LiAlGe (half-Heusler): Young's modulus against share of Ge replaced by Si

Runs in UPET 0.3.1 with PET-OMAD-S are used to find the share of Ge replaced by Si at which the Young's modulus of LiAlGe (half-Heusler) comes to 108.45 GPa, to within 0.80 GPa. No setting other than 0, 25, 50, 75 and 100 % can be run.

First run at 75 %: the result is 117.37 GPa. Too high. The direction is not yet known, so a second run is made at 50 %. It gives 113.27 GPa.

A straight line through the last two runs reaches the target at about 21 %. The nearest available setting, 25 %, gives 108.72 GPa. That is within the tolerance, so the search ends here.